At what biaxial strain in the (110) plane does HfTiO4 (P-42_1m) attain a density of 6.93 g/cm³, to within 0.01 g/cm³? Calculations with PBE in Quantum ESPRESSO are used to answer this. Within this study, a crystal can be evaluated at -2.4, -1.6, -0.8 and 0 % only.

Starting at 0 %, one obtains 6.84 g/cm³. So far the value is too low. It is known that stretching a crystal usually lowers its density. The search therefore moves to −1.6 %, and the result is 7.02 g/cm³. A linear estimate from the two latest runs gives approximately −0.80 %. The nearest available setting is −0.8 %, where the result is 6.93 g/cm³. With this result inside the tolerance, the search is complete after three runs.